This section searches 8 crystals that contain bismuth for a formation energy of -2.603 eV/atom, with a tolerance of 0.060 eV/atom. The formation energy is calculated for each candidate in turn, with PBEsol in VASP 6.6.1. The following values of mean nearest-neighbour distance come from earlier calculations on the candidates.

| candidate | mean nearest-neighbour distance (Å) |
|---|---|
| Sr2TaBiO6 (C2/m) | 2.126 |
| Al4BiSbP2 (Pmm2) | 2.484 |
| SrFeSnBi (I4/mmm) | 2.922 |
| InAu10Bi (C2) | 2.859 |
| BiSbTe4 (P-6m2) | 3.109 |
| Lu2Pt2BiSb (R3m) | 2.785 |
| Ca8Bi4SO (Cmmm) | 2.709 |
| Au2Bi (P6_3/mmc) | 2.868 |

Among crystals that contain bismuth, a larger mean nearest-neighbour distance has mostly gone with a higher formation energy in earlier results, and the search uses this as a guide.

The calculation for Lu2Pt2BiSb, the first candidate, gives -1.122 eV/atom. The result is above the target. The next candidate, Al4BiSbP2, has a smaller mean nearest-neighbour distance of 2.484 Å and gives -0.202 eV/atom. The result for Al4BiSbP2 moved away from the target, against the rule of thumb, so the mean nearest-neighbour distance is not all that counts. The search continues. To bring the value down, a crystal with a smaller mean nearest-neighbour distance is chosen: Sr2TaBiO6, at 2.126 Å. It gives -2.637 eV/atom. This crystal is the one that was looked for, so the search ends after three runs.